Which biaxial strain in the (110) plane gives LiCl (rock salt) a band gap of 7.271 eV? We accept results within 0.020 eV. The calculations use GPAW with r2SCAN. The choice is limited to -1.5, 0, +1.5 and +3 %. A run at a setting in between is not possible.

We start at +3 %. The result is 6.866 eV. The first run already sat at an end of the range and came out too low. So the search can only move in one direction. We try 0 % next. It gives 7.274 eV. The result lies within the tolerance of the target value. We stop. Between the runs, the exact value 7.271 eV lies at about +0.02 %.